## A target minimum direct gap among crystals that contain germanium

Which of these 10 crystals that contain germanium has a minimum direct gap of 1.070 eV, within 0.070 eV? We find out by calculating one candidate after another with r2SCAN+rVV10 in VASP 6.6.1.

For every candidate, the mean nearest-neighbour distance is available from earlier calculations. They are listed below.

```
candidate              mean nearest-neighbour distance (Å)
GeBi2Se4 (R3m)                                        2.82
GeO (P4/nmm)                                          2.05
CsGeCl3 (R3m)                                         2.66
TiPtGe (half-Heusler)                                 2.57
GaGeBi3Se7 (P3m1)                                     2.78
GeSnSb4Te8 (C2/m)                                     3.01
GeH2 (P2_12_12_1)                                     1.65
ScGe2SbSe5 (P3m1)                                     2.73
ZrHfGe2O8 (I-4m2)                                     1.82
Ge3PbSe4 (Pm)                                         2.59
```

Among crystals that contain germanium, a larger mean nearest-neighbour distance has mostly gone with a smaller minimum direct gap in earlier results, so the search uses that.

The first crystal calculated is GeBi2Se4. Result: 0.399 eV. Below target. Next is Ge3PbSe4, with a smaller mean nearest-neighbour distance of 2.59 Å. Result: 1.109 eV. This crystal meets the condition, and the search ends here.